At what biaxial strain in the (0001) plane does the density of Zn2SeS (P6_3mc) reach 4.390 g/cm³, within 0.010 g/cm³? This is determined by calculations with PET-OMat-S in UPET. The available settings are limited to 0, +1, +2 and +3 %, and no runs can be made at other values.

A first run is made at 0 %. It gives 4.585 g/cm³. It is known that stretching a crystal usually lowers its density. With the current value too high, this points to +2 % as the next setting, which gives 4.455 g/cm³. The last two runs, joined by a straight line, point to about +3.0 %. At +3 %, the nearest setting available, the result is 4.392 g/cm³. The result lies within the tolerance of the target value, so the search is complete after three runs.